The pressure at which the density of PtBi (NiAs type) attains 15.33 g/cm³, within 0.03 g/cm³, was located by means of PBEsol calculations in VASP. Runs are available at 0, 1.5, 3 and 4.5 GPa and at no other settings.

The first calculation, at 0 GPa, gave 14.82 g/cm³. The current result was too low, and given that pressure raises the density, the appropriate next setting was 1.5 GPa. This run returned 15.00 g/cm³. The last two results, joined by a straight line, point to about 4.3 GPa. A calculation at the nearest available setting, 4.5 GPa, gave 15.34 g/cm³. With this value inside the tolerance, the search was concluded.